The pressure at which the change in volume per atom of AlCu2Ag (R3m) equals -1.774 % within 0.200 % is sought. Calculations are carried out with PET-OMAD-S in UPET 0.3.1. The available settings are limited to 1.5, 3, 4.5 and 6 GPa, and no runs are possible at other values.

The search is started at 3 GPa, where -2.202 % is found.

With the value too low and the direction unknown, the next run is placed at 4.5 GPa, where -3.201 % is found.

The value moved away from the target. The setting is therefore changed in the opposite direction, to 1.5 GPa, where -1.138 % is obtained.

The search is closed without a setting that meets the tolerance. For 1.5 GPa and 3 GPa, neighbouring settings, the results enclose the target of -1.774 %, but both miss it by more than allowed. 3 GPa gives the closer result, -2.202 %. From a linear fit through the two results, about 2.4 GPa is estimated for the target.

For reference, all runs are tabulated below in order of execution.

| pressure (GPa) | change in volume (%) |
|---|---|
| 3 | -2.202 |
| 4.5 | -3.201 |
| 1.5 | -1.138 |